### Tuning the mean nearest-neighbour distance of AlN (wurtzite) through the biaxial strain in the (11-20) plane

The mean nearest-neighbour distance of AlN (wurtzite) should come to 1.8710 Å, within 0.0010 Å. I searched for the biaxial strain in the (11-20) plane that does this, using r2SCAN in VASP. The calculations can only be done at -2.25, -1.5, -0.75 and 0 %, so those are the values to pick from.

First I tried 0 %. The result was 1.8869 Å. We are too high at this point. It is known that stretching a crystal usually moves its atoms apart. That points to -0.75 %, which gives 1.8788 Å. A linear estimate from the last two runs puts the target near -1.47 %. I used -1.5 %, the closest setting available. The result was 1.8712 Å. This lies within the tolerance of the target. The search took three runs.